Here we search 12 crystals of three elements for a density of 8.0 g/cm³. The tolerance is 0.5 g/cm³. We calculate one candidate after the other with r2SCAN in VASP.

The mean atomic mass is already known for every candidate. Here it is:

```
candidate                  mean atomic mass (u)
Pd4SiGe (P-6m2)                           87.73
Cd3HgS4 (Cm)                              83.26
Hf3WO8 (P-4m2)                            70.61
CaTiO3 (R3m)                              27.19
LiAsH6 (R-3)                              10.99
Li6I3N (P-3m1)                            43.63
TiSnO4 (Pnc2)                             38.43
ScNiPt4 (Cmmm)                           147.33
Ta5WN3 (Cm)                              125.62
KFe2As2 (I4/mmm)                          60.13
Cd3WN4 (Pmn2_1)                           72.14
MgCrO3 (cubic perovskite)                 24.86
```

We can lean on earlier results for crystals of three elements. In those, crystals with a higher mean atomic mass mostly had a higher density. The choice follows this trend.

1. Our first calculation is for KFe2As2. It gives 5.1 g/cm³.
2. This is too low, so we go to a crystal with a higher mean atomic mass. That is Pd4SiGe, with 87.73 u. Its result is 10.0 g/cm³.
3. A straight line through the last two results puts the target at a mean atomic mass of about 76.46 u. Of the crystals left, Cd3WN4 comes nearest, at 72.14 u. It gives 7.7 g/cm³.

This is the crystal we were looking for.